### Picking a crystal from crystals of space group P4/mmm that contain palladium by its density of states near the Fermi level

Goal: find which of 13 crystals of space group P4/mmm that contain palladium comes to a density of states near the Fermi level of 0.38 states/eV per atom, within 0.04 states/eV per atom. I ran PBE in CP2K 2026.2, one candidate after another. I used structures that had already been relaxed with PBEsol.

For each candidate the mean atomic mass is already known and given here.

```json
[
  {"candidate": "PdIrSi2", "mean atomic mass (u)": 88.7},
  {"candidate": "GaPd5As", "mean atomic mass (u)": 96.7},
  {"candidate": "CoPd", "mean atomic mass (u)": 82.7},
  {"candidate": "Y2InPdSn4", "mean atomic mass (u)": 109.2},
  {"candidate": "MnPd", "mean atomic mass (u)": 80.7},
  {"candidate": "Y2ZnPdSn4", "mean atomic mass (u)": 103.1},
  {"candidate": "InAuPd6", "mean atomic mass (u)": 118.8},
  {"candidate": "Fe2CoPd", "mean atomic mass (u)": 69.3},
  {"candidate": "MnPd6Pt", "mean atomic mass (u)": 111.1},
  {"candidate": "MgAuPd6", "mean atomic mass (u)": 107.5},
  {"candidate": "PdRuSi2", "mean atomic mass (u)": 65.9},
  {"candidate": "CdAuPd6", "mean atomic mass (u)": 118.5},
  {"candidate": "PdPt3", "mean atomic mass (u)": 172.9}
]
```

For crystals of space group P4/mmm that contain palladium, earlier results point to a pattern: a higher mean atomic mass usually comes with a higher density of states near the Fermi level. That is what I went by here.

1. First candidate: Fe2CoPd, with 0.92 states/eV per atom.
2. Above the target, so I went to a lower mean atomic mass. PdRuSi2 (65.9 u) gives 0.42 states/eV per atom.

This is the crystal I was looking for, so the search ends here.